### A target maximum zone-centre phonon frequency without LO shift among crystals of space group P-6m2

Which of 11 crystals of space group P-6m2 has a maximum zone-centre phonon frequency without LO shift of 201.55 cm⁻¹, within 20.00 cm⁻¹? The maximum zone-centre phonon frequency without LO shift is calculated for one candidate at a time, with PET-OMAD-S in UPET 0.3.1.

For all candidates, the mean atomic mass is known in advance. The values are as follows.

| candidate | mean atomic mass (u) |
|---|---|
| Zn3InAs2P | 70.3 |
| Cd4Sb2Se | 110.3 |
| Zr5MoN6 | 53.0 |
| BaSrZr2S6 | 60.0 |
| LiCuAu2Se2 | 103.7 |
| TaW4CN4 | 98.4 |
| Ta2V2CN3 | 64.7 |
| Al2CuAg | 56.3 |
| Cd3Si3B2C2 | 46.7 |
| Zr4AlIn | 84.4 |
| AlWN2 | 59.7 |

For crystals of space group P-6m2, earlier results link a higher mean atomic mass with a lower maximum zone-centre phonon frequency without LO shift in most cases. The choice of the next candidate followed this rule.

The search begins with Zr5MoN6, which gives 624.26 cm⁻¹. The value is too high. The search moves to a higher mean atomic mass. TaW4CN4, with 98.4 u, gives 669.48 cm⁻¹. The result for TaW4CN4 goes against the rule of thumb. It lies further from the target. Factors other than the mean atomic mass matter as well. The search goes on. Since the value exceeds the target, Cd4Sb2Se was taken next because of its higher mean atomic mass of 110.3 u. The result is 212.87 cm⁻¹. This crystal is therefore the one sought.